**Screening lanthanum-doped crystals by maximum gap near the Fermi level**

The task is to find which of 11 lanthanum-doped crystals has a maximum gap near the Fermi level of 2.32 eV, within 0.10 eV. We calculate the maximum gap near the Fermi level for one candidate at a time with PBE in VASP. We start from the distance to the site's neighbours of each candidate, which earlier calculations provide. The table shows the values.

```
candidate,crystal structure,defect,mean distance to neighbours (Å)
Y3ScO6,R3,"La-doped, cell of 30 atoms",2.4507
Zn3CdO4,P-4m2,"La-doped, cell of 32 atoms",2.2847
Sr2ZrHfO6,I4/m,"La-doped, cell of 40 atoms",2.6607
Zn2CdO3,P3m1,"La-doped, cell of 24 atoms",2.2714
ZnCdO2,P3m1,"La-doped, cell of 36 atoms",2.2725
BaTiO3,R3m,"La-doped, −1% biaxial strain in the (0001) plane, cell of 35 atoms",2.7745
CsHgF3,cubic perovskite,"La-doped, cell of 35 atoms",2.3138
BaMg2Bi2,P-3m1,"La-doped, cell of 30 atoms",3.4343
CeO2,fluorite,"La-doped, cell of 24 atoms",2.4679
Ba2SrZr3O9,P-3m1,"La-doped, cell of 30 atoms",2.9517
Sr2ZrSnO6,I4/m,"La-doped, cell of 30 atoms",2.6972
```

The choice is guided by what earlier results show for lanthanum-doped crystals: where the distance to the site's neighbours is larger, the maximum gap near the Fermi level is mostly larger as well.

Our first candidate, La-doped CsHgF3, gives a maximum gap near the Fermi level of 1.03 eV.

The value is below the target, so we go to a larger distance to the site's neighbours. La-doped Sr2ZrHfO6, with 2.6607 Å, gives 3.91 eV.

Drawing a straight line through the last two points, we expect the target near a distance to the site's neighbours of 2.4692 Å. We pick La-doped CeO2 (2.4679 Å), the nearest remaining, and get 1.78 eV.

The search stops here with no hit. Judging from the results and the selection rule, the distance to the site's neighbours of the wanted crystal should lie between 2.4679 Å and 2.6607 Å, and no candidate left on the list has a distance to the site's neighbours in that window. For reference, the nearest value came from La-doped CeO2: 1.78 eV.